For CaAgGe (P-62m) we search for the biaxial strain in the (0001) plane that gives a volume per atom of 21.535 Å³ within 0.020 Å³. Each run is an rSCAN calculation in VASP. Runs are possible only at 0, +0.5, +1 and +1.5 %.

We start at 0 % and get 21.420 Å³. The value so far is too low. Since stretching a crystal usually gives it more volume, the next setting to try is +0.5 %, which gives 21.549 Å³. This is close enough to the target of 21.535 Å³, and the search stops after two runs.